Using VASP and PBE0, we sought the pressure at which the band gap of Si2GeO6 (C222) comes to 7.23 eV, with a tolerance of 0.01 eV. Relaxation of the structures was done earlier with PBEsol. Runs are available only at 0, 3, 6 and 9 GPa.

First result: 7.11 eV, at 0 GPa.

With the first run at an extreme setting and its value too low, the search can only continue to one side. 6 GPa gives 7.30 eV.

From a straight line through the last two runs, the estimate is 3.8 GPa. The run at 3 GPa, nearest to it, gives 7.23 eV.

The result is within tolerance, which ends the search after three runs.